The question for Co3Ni2Pd2 (R3m) is at which biaxial strain in the (0001) plane its mean nearest-neighbour distance reaches 2.5416 Å, within 0.0010 Å. I am answering it with PBE calculations in the unnamed plane-wave code. My runs are restricted to -1.6, -0.8, 0, +0.8 and +1.6 %.

I started at -0.8 %, which gives 2.5207 Å.
The value so far was too low. Since stretching a crystal usually moves its atoms apart, I moved to +0.8 %, on the side this points to, and obtained 2.5383 Å.
I kept going in the same direction, to +1.6 %, since the last step was not large enough. This gave 2.5412 Å.
That is close enough to the target of 2.5416 Å, and the search ends here.

I have collected every run mentioned above in the following table, in the order in which I made them.

```
strain (%)  mean nearest-neighbour distance (Å)
-0.8                                     2.5207
0.8                                      2.5383
1.6                                      2.5412
```